**Finding the share of Ba replaced by Sr that gives BaTe (rock salt) a chosen Young's modulus**

Here the share of Ba replaced by Sr serves as the setting to be tuned. The goal is a Young's modulus of 43.0 GPa for BaTe (rock salt), within 0.5 GPa, as calculated with PET-OMAD-S in UPET 0.3.1. Each calculation must use one of the settings 0, 25, 50, 75 and 100 %. Settings outside this list are not available.

Starting at 100 %, the calculation returns 50.5 GPa. The first run was made at an extreme setting. Its result was too high. This left only the settings on one side as candidates. The next choice was 75 %, which gave 48.8 GPa. The result moved toward the target without reaching it. A run further along, at 50 %, gives 45.1 GPa. A straight line through the last two runs reaches the target at about 36 %. The nearest available setting is 25 %, which gives 43.2 GPa. This value is within the tolerance. The search ends after four runs.